It is to be determined at which thickness of a film with (11-20) faces the ionisation energy of Al3InP4 (P3m1) is 5.53 eV, with a tolerance of 0.02 eV. PBE calculations in GPAW are used for this. The runs are limited to 4, 5.9, 7.9 and 9.9 Å, and no other settings can be calculated.

A first run was made at 4 Å, giving 5.87 eV. Since the first run, at an extreme setting, gave a value that was too high, the settings on one side only are left. The next run is made with 5.9 Å, giving 5.68 eV. Since the last step moved in the right direction but fell short, a run further on, at 9.9 Å, was made and gave 5.54 eV. The value is accepted, since it falls within the tolerance of the target. The search ends after three runs.